The aim is to find the biaxial strain in the (001) plane at which the minimum direct gap of BaS2 (C2/c) reaches 1.39 eV, within 0.01 eV. This is determined with WC calculations in SIESTA. Runs are available at 0, +1, +2 and +3 % and at no intermediate or further settings.

A first run at +2 % results in 1.43 eV.
This is too high. Since one run does not show which direction to go, a second run is made at +1 %. It gives 1.37 eV.
The results for the neighbouring settings +1 % and +2 % enclose 1.39 eV, but both miss it by more than the tolerance. The search therefore finds no suitable setting. The closest value is 1.37 eV for +1 %, and a straight line between the two results gives about +1.3 %.